The biaxial strain in the (0001) plane at which ZrSiC2 (P3m1) reaches a given mean nearest-neighbour distance

Task: find the biaxial strain in the (0001) plane at which ZrSiC2 (P3m1) has a mean nearest-neighbour distance of 1.9489 Å, within 0.0008 Å. The runs use r2SCAN in VASP 6.6.1. We can run the calculation at -4.5, -3, -1.5 and 0 % only.

At -4.5 %, the first run gives 1.9383 Å. The current value is too low. Physics tells us that stretching a crystal usually moves its atoms apart. This points to -1.5 %, which gives 1.9490 Å. This meets the target 1.9489 Å. No further runs are needed. By interpolation, the exact value of 1.9489 Å lies at about -1.53 %.